How the biaxial strain in the (010) plane must be set to reach the wanted volume per atom in Pd3Pt2IrGe3 (Pm)

Find the biaxial strain in the (010) plane that brings the volume per atom of Pd3Pt2IrGe3 (Pm) to 15.436 Å³ within 0.030 Å³. Calculations use PET-OMat-S in UPET. We may carry out runs at -3, -1.5, 0, +1.5 and +3 % and at no intermediate or additional settings.

We start at 0 % and obtain 15.623 Å³.

At present the value is too high. It is known that stretching a crystal usually gives it more volume, so the search moves to -1.5 %. This gives 15.513 Å³.

A linear estimate from the last two runs puts the target near -2.6 %. We take the closest setting, -3 %, and obtain 15.380 Å³.

So no available setting reaches 15.436 Å³ within the tolerance: -3 % and -1.5 % are neighbours whose results lie on either side of it. We settle on -3 %, the closer of the two, with 15.380 Å³. By linear interpolation the target corresponds to about -2.4 %.